Screening crystals of four elements for a target longitudinal speed of sound

Search among 11 crystals of four elements for a longitudinal speed of sound of 5.233 km/s, within 0.100 km/s. Method: PBE in the unnamed plane-wave code, one candidate per run. Earlier calculations give the following values of mean nearest-neighbour distance for the candidates.

```
candidate           mean nearest-neighbour distance (Å)
ScAlB2N4 (P-42m)                                 1.7443
Sc3GaIn2N6 (R3)                                  2.0638
Na2FeCoF6 (C2/m)                                 2.1178
ZrAsPS6 (Pm)                                     2.1547
ZnCdSnO4 (Pmma)                                  2.0570
La2Al3BiO9 (P-3m1)                               2.0574
AlIn2AsP2 (P3m1)                                 2.4991
Si3Ge2SnN8 (Pm)                                  1.7869
Sc2TaNbO8 (C2)                                   1.9430
InBAsP (P-4m2)                                   2.2729
SrSn2PbO6 (Pmm2)                                 2.1726
```

Guide for the choice: in earlier results on crystals of four elements, those with a larger mean nearest-neighbour distance mostly had a lower longitudinal speed of sound.

Candidate 1, AlIn2AsP2: longitudinal speed of sound 4.948 km/s.

Below target. InBAsP, whose mean nearest-neighbour distance is smaller at 2.2729 Å, gives 5.247 km/s.

This crystal matches the target of 5.233 km/s. The search ends after two runs.